## Control of maximum zone-centre phonon frequency without LO shift in AlN (wurtzite) by biaxial strain in the (10-10) plane

We determine the biaxial strain in the (10-10) plane at which the maximum zone-centre phonon frequency without LO shift of AlN (wurtzite) reaches 730.8 cm⁻¹ to within 1.0 cm⁻¹, using LDA calculations in VASP 6.6.1. The settings considered here are limited to -0.8, 0, +0.8 and +1.6 %.

The search begins at +1.6 %, where the value is 710.8 cm⁻¹. With the extreme setting yielding an insufficient value in the first run, the remaining candidates all lie on a single side. The subsequent calculation at 0 % returns 730.4 cm⁻¹. As this matches 730.8 cm⁻¹ within the tolerance, the procedure is complete after two runs.